Finding the thickness of a film with (110) faces that gives CdTe (zinc blende) a target minimum direct gap

We want the minimum direct gap of CdTe (zinc blende) to come to 1.68 eV, give or take 0.01 eV, and we look for the thickness of a film with (110) faces that does this. Each run is a revPBE+D3 calculation in GPAW. Keep in mind that the structures were not relaxed with the same method: the relaxation was done with LDA. We can only run the calculation at the following settings: 6.8, 9.1, 11.3 and 13.6 Å.

We begin with 11.3 Å, which gives 1.55 eV.

Since the result is too low and one run gives no direction, we add a run at 6.8 Å. It gives 1.74 eV.

The target lies between the results at 6.8 Å and 11.3 Å, so we try 9.1 Å, which lies between them. It gives 1.68 eV.

This is close enough to 1.68 eV, so the search is complete after three runs.